**Matching a target formation energy among crystals that contain lanthanum**

Among 13 crystals that contain lanthanum, one with a formation energy of -2.1124 eV/atom, within 0.1000 eV/atom, was sought. Candidates were calculated one after another with PBE, using the unnamed plane-wave code.

The following table lists the volume per atom of every candidate, as obtained in earlier calculations.

```
candidate	structure	volume per atom (Å³)
La2Ga5In5Ni	I-4m2	23.8
LaOs4P12	Im-3	15.9
LaSc2BiO6	R32	13.5
LaAgO2	I4_1/amd	17.1
LaOF	R-3m	16.2
LaHf2CuO6	P4/mmm	13.8
La4ZrHf3O14	R-3m	14.5
KLaTi2O6	P4/mmm	12.2
LaY2GaO6	P3m1	13.6
LaYAl2O6	P-3m1	12.9
La2YAl3O9	P-3m1	10.8
La4Mg3Zn	Im-3m	30.0
La2GaFeO6	R-3	12.3
```

For crystals that contain lanthanum, earlier results indicated that the formation energy was mostly higher where the volume per atom was larger. This rule guided the search.

For the first candidate, LaHf2CuO6, the result was -2.7780 eV/atom.

The value lay below the target, so LaAgO2, with a larger volume per atom (17.1 Å³), followed. It gave -2.1037 eV/atom.

With this result the crystal sought was found, and no further candidates were calculated.